### Pressure as a control on the lattice parameter c of CoCu2Ag (P4/mmm)

To determine the pressure that gives CoCu2Ag (P4/mmm) a lattice parameter c of 7.48 Å (within 0.01 Å), I performed calculations with PBE in GPAW. The available data are limited to the settings 0, 2.5, 5 and 7.5 GPa.

I started the search at 7.5 GPa, where the value comes out as 7.30 Å. It is known that pressure usually shortens the lattice parameters. With the current value too low, this points me towards 5 GPa, where the result is 7.36 Å.

Drawing a straight line through the two most recent points, I expect the target at about 0.0 GPa. The nearest setting I can use is 0 GPa, giving 7.48 Å. The result falls within the tolerance, and three runs were enough to reach it.